The search covers 12 crystals that contain scandium. The goal is an elastic constant C44 of 43 GPa, within 4 GPa. One by one, candidates get a PET-OMat-S calculation in UPET 0.3.1.

For each candidate, the volume per atom comes from earlier calculations. They are listed here.

```
candidate  structure  volume per atom (Å³)
YScGaN3         P3m1                 11.99
ScFeBi2O6         R3                 13.47
ScZrMnCo        P4mm                 16.02
YSc2Al2N5        R3m                 10.91
ScGe3B3          R3m                 16.90
LaSc2N3        P-3m1                 13.67
ScTlS2          R-3m                 23.60
LuScGaAu       F-43m                 20.84
ScTlAg2S4        I-4                 25.41
Sc5FeN6        P-3m1                 10.79
Sc3AlGe        Pm-3m                 25.39
Sc2CS           P3m1                 20.13
```

Among crystals that contain scandium, a larger volume per atom mostly goes with a lower elastic constant C44, according to earlier results. The search uses this to pick the next candidate.

First up is Sc3AlGe, with an elastic constant C44 of 22 GPa. That is too low. So the next crystal should have a smaller volume per atom. We pick ScTlS2, with 23.60 Å³. It gives 27 GPa. A linear estimate puts the ideal volume per atom at about 17.87 Å³. Among those left, ScGe3B3 is nearest with 16.90 Å³. It gives 19 GPa. This goes the wrong way. ScGe3B3 did not follow the trend, which shows that the volume per atom alone does not decide. We continue. To bring the value up, we need a smaller volume per atom. ScFeBi2O6 has 13.47 Å³ and gives 45 GPa. The result is within the tolerance of the target value. This crystal is the answer.